# Screening films that contain magnesium for a chosen value of the ionisation energy

Which of 14 films that contain magnesium has an ionisation energy of 4.11 eV, to within 0.10 eV? We calculate the ionisation energy with PBEsol in the unnamed code, one candidate at a time.

Earlier calculations give the following values of band gap for the candidates.

| candidate | crystal structure | film | band gap (eV) |
|---|---|---|---|
| MgZnTe2(110) | I-42d | 15.5 Å | 2.0 |
| Mg2Ge(110) | antifluorite | 13.5 Å | 0.3 |
| MgCdSeS(11-20) | P3m1 | 12.5 Å | 2.1 |
| Mg2Zn4Te3S3(010) | Cm | 6.2 Å | 2.4 |
| MgZnO2(10-10) | R-3m | 5.2 Å | 0.7 |
| MgZn4O5(100) | I-4 | 10.8 Å | 1.1 |
| MgZnSe2(11-20) | R3m | 6.1 Å | 2.3 |
| MgCdS2(11-20) | P3m1 | 8.1 Å | 2.5 |
| Mg2SbN3(100) | Cmc2_1 | 10.3 Å | 1.5 |
| MgSiO3(110) | Cmcm | 5.2 Å | 3.6 |
| Li2MgZrO4(100) | I-4m2 | 8.4 Å | 3.8 |
| Mg3P2(0001) | P-3m1 | 13.0 Å | 1.7 |
| Mg2Zn3S5(11-20) | R3m | 7.7 Å | 2.8 |
| BaMgF4(010) | Cmc2_1 | 21.9 Å | 6.7 |

Among films that contain magnesium, a larger band gap has mostly gone together with a higher ionisation energy in earlier results, and we use this to choose.

1. For the first candidate, Mg2Zn4Te3S3(010), the calculation gives 5.82 eV.
2. To bring the value down, we pick Mg2Ge(110), whose band gap of 0.3 eV is smaller. This yields 3.88 eV.
3. A linear estimate based on the last two results suggests a band gap of about 0.5 eV. We therefore calculate MgZnO2(10-10), whose band gap of 0.7 eV is the nearest remaining, and find 4.09 eV.

That matches 4.11 eV within the tolerance, so this crystal is the one sought, found after three runs.